Calculations with r2SCAN in VASP were used to find the thickness of a film with (001) faces at which the electron affinity of GeO2 (P4_12_12) is 5.55 eV, within 0.01 eV. There are no runs outside 7.2, 10.8, 14.4 and 18 Å, so intermediate settings cannot be checked.

I began at 18 Å and got 5.63 eV. Result of the first run is too high, and it was taken at the outermost setting. The search therefore continues on the only side left, with 14.4 Å, giving 5.61 eV.

The change was in the right direction but too small. A run at 10.8 Å gives 5.59 eV. Right direction, too short. Going further, to 7.2 Å, gives 5.55 eV. This meets the target within the tolerance. Total: four runs.